# Search over biaxial strain in the (001) plane for a given band gap in Mg3As2 (Pn-3m)

This section looks for the biaxial strain in the (001) plane at which the band gap of Mg3As2 (Pn-3m) is 0.89 eV, within 0.02 eV. All runs use SCAN in VASP 6.6.1. Calculations can be carried out only at the following settings: 0, +0.8, +1.6 and +2.4 %.

The first run, at 0 %, gives 1.23 eV. With the first run at the end of the available range and its result too high, all remaining candidates lie on one side. +1.6 % is tried next and gives 1.01 eV.

From a linear estimate through the last two runs, the target lies near +2.47 %. The run at +2.4 %, the closest available, gives 0.90 eV. That result lies within the tolerance, so the search stops here after three runs.